### Selection by change in volume per atom from point defects in crystals that contain oxygen

For 11 point defects in crystals that contain oxygen I look for a change in volume per atom of 4.74 %, allowing 0.20 %. The change in volume per atom is calculated in VASP with PBE, one candidate after another.

The following table collects the distances to the site's neighbours of the candidates, taken from earlier calculations.

| candidate | crystal structure | defect | mean distance to neighbours (Å) |
|---|---|---|---|
| Si3SnO8 | Immm | Ga-doped, cell of 48 atoms | 1.9774 |
| HfZn2SnO6 | R3 | Sb-doped, cell of 40 atoms | 2.1343 |
| Ba2SrTi3O9 | Cm | Fe-doped, cell of 30 atoms | 1.8674 |
| Mg3ZnO4 | P2_1/m | P-doped, cell of 32 atoms | 2.3593 |
| ZrSiO4 | I4_1/a | Lu-doped, cell of 24 atoms | 2.3062 |
| BeO | wurtzite | 4.17% Li, +2.4% biaxial strain in the (0001) plane | 1.8694 |
| Mg2ZnO3 | P-3m1 | S-doped, cell of 54 atoms | 2.3250 |
| Ag3BO3 | R-3c | Zn-doped, cell of 28 atoms | 1.9147 |
| MgGa2O4 | spinel | Cu-doped, cell of 28 atoms | 1.9995 |
| Ba2ZrTiO6 | P4mm | La-doped, cell of 40 atoms | 2.3306 |
| Mg2TiGeO6 | R3 | Ga-doped, cell of 40 atoms | 2.0299 |

The choice is guided by a trend seen earlier for point defects in crystals that contain oxygen. Where the distance to the site's neighbours is larger, the change in volume per atom is mostly larger as well.

1. For P-doped Mg3ZnO4, the first candidate, the result is 6.05 %.
2. The value exceeds the target. Next comes Lu-doped ZrSiO4, with a smaller distance to the site's neighbours of 2.3062 Å, and it gives 2.21 %.
3. A straight line through the last two results puts the target at a distance to the site's neighbours of about 2.3412 Å. Of the candidates left, La-doped Ba2ZrTiO6 comes nearest with 2.3306 Å, and it gives 4.74 %.

With this result the crystal matches the target, and I stop.